Using PET-OMat-S in UPET, I calculate the Debye temperature of 13 crystals of four elements one at a time until one reaches 425.1 K within 20.0 K.

The volume per atom of each candidate is known from earlier calculations and is listed below.

\begin{tabular}{lr}
\hline
candidate & volume per atom (Å³) \\
\hline
NbCoRuMo (Pmmm) & 14.5 \\
TaWMoP3 (Amm2) & 15.0 \\
Rb4MoSe3S (R3m) & 37.4 \\
Al5NiCuRu3 (Pm) & 13.2 \\
ScRuBi2O6 (R3) & 13.4 \\
Li6Sb2Se3S3 (P1) & 22.1 \\
AlGa3Sb3P (R3m) & 27.6 \\
TiV2WO8 (C2/m) & 11.1 \\
Mg4Hg4Se3S5 (R3m) & 26.4 \\
Ti4CrWN6 (C2/m) & 9.6 \\
Ta3NbAsP3 (Cm) & 16.4 \\
Na6SbPTe8 (Amm2) & 31.5 \\
Al4CoNiPt2 (I4mm) & 13.4 \\
\hline
\end{tabular}

For crystals of four elements, earlier results link a larger volume per atom to a lower value of Debye temperature in most cases. I pick candidates with this in mind.

The first candidate is TiV2WO8, with a Debye temperature of 593.8 K.

Too high, so I move to a larger volume per atom and pick Li6Sb2Se3S3 (22.1 Å³). The result is 265.4 K.

The straight line through the last two results crosses the target at a volume per atom near 16.8 Å³. The nearest candidate still open is Ta3NbAsP3, with 16.4 Å³, and its result is 422.8 K.

That matches the target of 425.1 K within the tolerance, and I stop after three runs.